Strain along [0001] under uniaxial stress as a control on the uniaxial stress of NiSb (NiAs type)

At which strain along [0001] under uniaxial stress would the uniaxial stress of NiSb (NiAs type) come to -3.8 GPa, within 0.3 GPa? We answered this with SevenNet-l3i5 runs in SevenNet 0.13.0. Runs were possible only at -3, -1.5, +1.5 and +3 %.

The search began at +3 %, with a result of 3.1 GPa. So far the value had been too high. As more stretching needs more tensile stress, the search continued at +1.5 %, where the result was 1.7 GPa.

Following a straight line through the previous two runs to about -4.4 %, we ran at the nearest setting, -3 %, and obtained -3.8 GPa. This met the target of -3.8 GPa within the tolerance after three runs in total.

All runs are collected in the following table in the order they were carried out.

\begin{tabular}{lr}
\hline
strain (\%) & uniaxial stress (GPa) \\
\hline
3 & 3.1 \\
1.5 & 1.7 \\
-3 & -3.8 \\
\hline
\end{tabular}